## Tuning the volume per atom of NiRu (P4/mmm) through the strain along [100] under uniaxial stress

The aim of this part of the work was to locate the strain along [100] under uniaxial stress for which the volume per atom of NiRu (P4/mmm) equals 12.171 Å³ within a tolerance of 0.007 Å³. The calculations were carried out with r2SCAN in VASP 6.6.1. Since runs are possible only at -1.5, 0, +1.5 and +3 %, the answer is restricted to these values.

At 0 %, the initial run gives 12.081 Å³. It is known that stretching a crystal usually gives it more volume. As the current result was too low, this pointed to +1.5 % as the next setting, and the run there gave 12.129 Å³. The straight line defined by the last two results crosses the target at approximately +2.8 %, so the next run was made at +3 %, the nearest available setting. It yields 12.175 Å³. The result is thus within the tolerance, and the search concluded after three runs in total.